**Matching a desired density of states near the Fermi level within crystals of space group P4/mmm that contain nitrogen**

To find which of 9 crystals of space group P4/mmm that contain nitrogen has a density of states near the Fermi level of 0.60 states/eV per atom within 0.01 states/eV per atom, calculations with rSCAN in VASP were carried out candidate by candidate. The structures used had been relaxed beforehand with PBE. Each candidate's mean atomic mass, known beforehand, is shown below.

```json
[
  {"candidate": "ZrWN2", "mean atomic mass (u)": 75.8},
  {"candidate": "VWN2", "mean atomic mass (u)": 65.7},
  {"candidate": "TiNbCN", "mean atomic mass (u)": 41.7},
  {"candidate": "TiInCN", "mean atomic mass (u)": 47.2},
  {"candidate": "HfWN2", "mean atomic mass (u)": 97.6},
  {"candidate": "ZrInCN", "mean atomic mass (u)": 58.0},
  {"candidate": "WMoN2", "mean atomic mass (u)": 77.0},
  {"candidate": "TiWN2", "mean atomic mass (u)": 64.9},
  {"candidate": "HfNbCN", "mean atomic mass (u)": 74.4}
]
```

In the search, use was made of the tendency, seen in earlier results for crystals of space group P4/mmm that contain nitrogen, of a higher mean atomic mass to go mostly with a higher density of states near the Fermi level. First, TiWN2 was calculated, yielding a density of states near the Fermi level of 0.55 states/eV per atom. As the value fell short of the target, VWN2, whose mean atomic mass is higher at 65.7 u, was calculated next and gave 0.61 states/eV per atom. Since the result corresponds to the target of 0.60 states/eV per atom, this crystal was taken as the one sought.